The target is a shear modulus of 21.74 GPa, with a tolerance of 0.70 GPa. The candidates are 12 crystals that contain magnesium. The shear modulus comes from PET-OMat-S calculations in UPET, one crystal at a time. Earlier calculations provide these values of the volume per atom:

| candidate | volume per atom (Å³) |
|---|---|
| MgTaHg6 (P-6m2) | 21.56 |
| MgCdCu2O4 (P3m1) | 12.99 |
| Mg2AlCuSe4 (I-42m) | 24.46 |
| MgCuO2 (Pmc2_1) | 12.00 |
| MgPb2Te2Se (P-3m1) | 30.63 |
| Li2Mg2BiAs (Pmm2) | 20.45 |
| Mg3Te2Se (C222) | 28.12 |
| MgMnO2 (Cm) | 13.24 |
| Mg4Cd4Te7Se (P3m1) | 34.53 |
| Y2MgNiAu (Cmmm) | 22.09 |
| MgCdSeS (Pmm2) | 26.41 |
| Mg6Te5Se (P31m) | 33.14 |

Within crystals that contain magnesium, the shear modulus is mostly lower where the volume per atom is larger. Earlier results show this trend. It guides which candidate comes next.

First candidate: MgCdCu2O4, with a shear modulus of 25.42 GPa. This is too high. A crystal with a larger volume per atom is next: Li2Mg2BiAs, with 20.45 Å³. It gives 25.55 GPa. Li2Mg2BiAs did not behave as the rule of thumb expects. Its result went further from the target. So the volume per atom alone does not decide. Since the value is too high, the next candidate has a larger volume per atom. That is Mg2AlCuSe4, with 24.46 Å³. Its result is 22.06 GPa. That is close enough to 21.74 GPa. This crystal is the one looked for.